**Finding a crystal with a chosen shear modulus among crystals with the cubic Laves structure**

We look for a crystal with a shear modulus of 86.5 GPa, give or take 3.0 GPa, among 11 crystals with the cubic Laves structure. The calculations use PBEsol in VASP and are done for one candidate at a time. We start from known values. The volume per atom of each candidate has been calculated before, and the table shows the results.

```
candidate  volume per atom (Å³)
ZrNb2                    19.504
ZrW2                     18.168
ThCo2                    15.011
MgAg2                    18.800
LaIr2                    18.582
NbW2                     17.157
TaFe2                    12.542
ZrCo2                    13.095
TaV2                     14.613
ZrCd2                    20.548
SrPt2                    19.444
```

We can be guided by a trend seen before in crystals with the cubic Laves structure: those with a larger volume per atom mostly have a lower shear modulus.

Our first choice is MgAg2, which gives 29.8 GPa. This is too low, so we turn to a crystal with a smaller volume per atom: ZrCo2, with 13.095 Å³. It gives 97.1 GPa. A straight line through the last two results puts the target at a volume per atom of about 13.994 Å³. Of the remaining crystals, TaV2 comes nearest (14.613 Å³), and it gives 40.6 GPa. After three runs, the search ends without finding the crystal. The rule we followed and the values already computed point to a volume per atom somewhere between 13.095 Å³ and 14.613 Å³. None of the remaining candidates lies in that window. Of all the results, that of ZrCo2 came closest, at 97.1 GPa.